We set out to find which of 13 films with (100) faces that contain germanium has a work function of 4.48 eV, within 0.06 eV, calculating the work function with r2SCAN in the unnamed code for one candidate at a time. Earlier calculations have already given the mean nearest-neighbour distance for every candidate, and these values are collected in the following table.

```
candidate        crystal structure                    film  mean nearest-neighbour distance (Å)
Ti2NiIrGe2(100)             Pmn2_1                   3.9 Å                                2.429
Y2CoNiGe(100)                    –  8 Å, Co at the surface                                2.520
VNi4Si2Ge(100)                   –   9 Å, V at the surface                                2.316
ThGe2(100)                    Cmmm                   4.0 Å                                2.713
CoCuGe2(100)                Pmn2_1                   8.7 Å                                2.323
CoGe(100)                     C2/m                  11.4 Å                                2.344
BaAg2Ge2(100)               I4/mmm                   6.8 Å                                2.730
V2CoRuGe2(100)              Pmn2_1                   7.6 Å                                2.313
LaNi2Ge2(100)               I4/mmm                   8.3 Å                                2.449
BaMg2Ge2(100)               I4/mmm                   4.6 Å                                2.732
NiPdSiGe(100)               Pmn2_1                   5.0 Å                                2.318
Ni3SiGe2(100)                    –  8 Å, Si at the surface                                2.303
Hf2Ge3Pb(100)                    –  8 Å, Pb at the surface                                2.742
```

Among films with (100) faces that contain germanium, a larger mean nearest-neighbour distance has generally gone together with a smaller work function in earlier results, so the search was steered accordingly. We began with CoCuGe2(100) and obtained a work function of 4.65 eV. This is too high, so we turned next to a crystal with a larger mean nearest-neighbour distance, namely CoGe(100), whose mean nearest-neighbour distance is 2.344 Å. It gave 4.50 eV. The calculation for CoGe(100) gave 4.50 eV, which satisfies the target of 4.48 eV. In total the search took two runs.